At which biaxial strain in its plane does the band gap of WMoSe2S2 (single layer) reach 1.61 eV, within 0.02 eV? We answer this with calculations using PBE in Quantum ESPRESSO. Runs are available at -0.8, 0, +0.8 and +1.6 % and at no other settings.

Our starting point is +0.8 %, which gives 1.53 eV.

Since the value is too low and one run gives no direction, we probe at 0 %. This gives 1.62 eV.

We are now close enough to the target of 1.61 eV, and the search is complete after two runs.